For GeSnS2O2 (Cmmm), we want the pressure at which its volume per atom equals 15.282 Å³ within 0.090 Å³. Runs with PBE in VASP 6.6.1 settle this. Calculations were possible only at 0, 4, 8, 12 and 16 GPa.

Our first run is at 0 GPa, and it comes out at 15.941 Å³.

The value so far is too high. Since pressure lowers the volume per atom, the next setting should lie on the side that corrects this, so we try 4 GPa, which gives 15.342 Å³. With this result inside the tolerance, we can stop the search.